**Finding the pressure that gives Ti3TaNb4Ru8 (P4mm) its target density**

This memo tracks a search: for Ti3TaNb4Ru8 (P4mm), what pressure brings the density to 10.299 g/cm³ within 0.030 g/cm³? Each run uses PBE in VASP. For this study, runs are limited to 0, 4, 8 and 16 GPa, with nothing in between.

The first run, at 16 GPa, gives 10.757 g/cm³. So far the result is too high. We know that pressure raises the density, so that points to 4 GPa as the next setting. It gives 10.287 g/cm³. Good enough: it is inside the tolerance band around 10.299 g/cm³, so no further runs are needed.